Which biaxial strain in the (001) plane gives Ta2WS6 (Cm) a mean nearest-neighbour distance of 2.434 Å, allowing 0.001 Å? The answer comes from calculations with PBE+D3(BJ), run in VASP 6.6.1. Runs can only be done at -2, -1, 0, +1 and +2 %. Nothing in between is available.

A first run at -2 % gives a value of 2.416 Å. The value so far is too low. Since stretching a crystal usually moves its atoms apart, the next run moves to 0 %, which gives 2.427 Å.

From a linear estimate through the last two points, the target lies near +1.3 %. The closest available setting, +1 %, yields 2.434 Å. This meets the tolerance, which ends the search after three runs.